### Dependence of the transverse strain of SnSiO4 (Cmmm) on the strain along [001] under uniaxial stress

The aim is to find the strain along [001] under uniaxial stress at which the transverse strain of SnSiO4 (Cmmm) reaches 0.334 %, within 0.030 %. Calculations with PET-OMat-S in UPET are used to answer this. Calculations are available only at the settings -1, -0.5, +0.5 and +1 %.

Starting at +1 %, the calculation produces -0.312 %. It is established that a crystal that is stretched in one direction usually shrinks across it. Since the value so far is too low, the search moved to +0.5 %, where the calculation gave -0.159 %. The last two results, joined by a straight line, point to about -1.11 %. Since the nearest available setting is -1 %, the next run is made there. It gives 0.317 %. Since this value is within the tolerance of the target value, no further runs are needed.